We want to find the biaxial strain in the (10-10) plane at which Ti3Al2Mo3C4 (P3m1) has a volume per atom of 12.341 Å³, give or take 0.030 Å³. To do so, we run calculations with PET-OMat-S in UPET. It helps to keep in mind that the calculations cover just -2, -1, 0, +1 and +2 %, and nothing beyond these settings.

Starting at 0 %, the calculation returns 12.516 Å³. It is known that stretching a crystal usually gives it more volume. Because the result obtained so far is too high, the next run uses -1 %, and it yields 12.352 Å³. This result is within the tolerance, which brings the search to an end.